Cd4SiGeO8 (P2/m): setting the minimum direct gap by biaxial strain in the (010) plane

For Cd4SiGeO8 (P2/m), we search for the biaxial strain in the (010) plane that gives a minimum direct gap of 2.27 eV, with a tolerance of 0.03 eV. The calculations use evGW0@r2SCAN in VASP. All structures used here were first relaxed with HSE06. The available settings are 0, +0.8, +1.6 and +2.4 %. Nothing in between can be computed.

Our starting point is +1.6 %, with a result of 1.94 eV.

The value is below the target, but from a single run we cannot tell the direction. A second run at +2.4 % gives 1.76 eV.

A straight line through the last two runs reaches the target at about +0.13 %. The nearest setting available is 0 %, which gives 2.28 eV.

That falls within the tolerance, so the search is finished.

The following table gives each run mentioned so far, in the order in which it was made.

```
strain (%)  minimum direct gap (eV)
1.6                            1.94
2.4                            1.76
0                              2.28
```